# The Young's modulus of crystals that contain sulfur and a search for a target value

The question is which of 13 crystals that contain sulfur has a Young's modulus of 125.5 GPa, within 4.0 GPa. The Young's modulus is calculated for one candidate at a time, with PET-OMAD-S in UPET.

The following table lists the volume per atom of the candidates. Each value is taken from earlier calculations.

```
candidate           volume per atom (Å³)
ZrS (WC type)                     17.263
Cu2HgPbSeS3 (Cm)                  22.372
MgSnSeS (R3m)                     22.074
Cd5Se4S (R3m)                     27.434
Y4PS3 (Pm-3m)                     20.734
ReTeS (F-43m)                     21.092
Mg5TeS4 (I4/m)                    19.085
Ba5Se4S (Immm)                    34.618
Cu2HgSiS4 (I-42m)                 18.744
K3SbS3 (R3c)                      28.856
Mg5CdTe3Se2S (Cm)                 29.190
BaHf2W2S6 (P4/mmm)                19.636
Cd2SeS (P4/mmm)                   21.081
```

Among crystals that contain sulfur, a larger volume per atom mostly goes with a lower Young's modulus. Earlier results show this. We use it to choose the next candidate.

First, Y4PS3 is calculated. Its Young's modulus is 117.9 GPa.

The result is too low. The search moves to a smaller volume per atom. The next candidate is BaHf2W2S6, at 19.636 Å³. It yields 124.0 GPa.

The value meets the target of 125.5 GPa. The search ends with this crystal.